The goal is a work function of 4.653 eV, within 0.030 eV. There are 9 films that contain tin to choose from, and each is calculated with PBEsol in the unnamed code only when needed.

Before starting, look at the mean nearest-neighbour distance of the candidates, which earlier calculations provide:

\begin{tabular}{lrrr}
\hline
candidate & crystal structure & film & mean nearest-neighbour distance (Å) \\
\hline
Sn4S5(001) & I4/m & 8.3 Å & 2.66 \\
Sn4Pb(100) & I-4m2 & 7.0 Å & 2.95 \\
Sn3Te2Se(10-10) & P-3m1 & 3.8 Å & 2.86 \\
CuAg2Sn(100) & P2\_1/m & 4.9 Å & 2.68 \\
MgAu2Sn2Pb(11-20) & R3m & 9.2 Å & 2.77 \\
CuAuSn8(010) & C222 & 5.8 Å & 2.72 \\
Si4Ge6SnPb(010) & Cm & 18.3 Å & 2.45 \\
Mg2PtSn(0001) & P6\_3/mmc & 12.6 Å & 2.71 \\
AuSn(10-10) & NiAs type & 7.5 Å & 2.78 \\
\hline
\end{tabular}

Earlier results for films that contain tin show that those with a larger mean nearest-neighbour distance mostly have a smaller work function, and this guides the choice.

The search begins with CuAuSn8(010), whose work function is 3.812 eV.

The result is too low, so the search moves to a smaller mean nearest-neighbour distance. For Si4Ge6SnPb(010), with 2.45 Å, the value is 4.668 eV.

Since the result lies within the tolerance, the search is over and this crystal is the one sought.